Search over thickness of a film with (10-10) faces for a set surface energy in Nb2AlC (P6_3/mmc)

At what thickness of a film with (10-10) faces does the surface energy of Nb2AlC (P6_3/mmc) reach 2.976 J/m², within 0.001 J/m²? Calculations with r2SCAN in the unnamed code answer this. The settings that can be computed are 5.4, 8, 10.7 and 13.4 Å.

The first run, at 10.7 Å, gives 2.973 J/m². The result is too low. With only one point, the direction is unknown. A second run at 13.4 Å gives 2.976 J/m². The search ends here, after two runs. The result is within the tolerance.